The question is simple to state: what strain along [11-20] under uniaxial stress gives NbWTe2S2 (P3m1) a density of 7.710 g/cm³, to within 0.010 g/cm³? Calculations with PBE+D3(BJ) in GPAW provide the answer. For this question, I am limited to -3, -1.5, 0, +1.5 and +3 %.

My first run is at 0 %. The result is 7.747 g/cm³. My result is too high at this point. Since stretching a crystal usually lowers its density, the next setting should be +1.5 %. It gives 7.681 g/cm³. No setting meets the tolerance. The target of 7.710 g/cm³ lies between the results for 0 % and +1.5 %, which are neighbours, but neither is close enough. The closest is +1.5 %, with 7.681 g/cm³. A straight line between the two results reaches the target at about +0.8 %.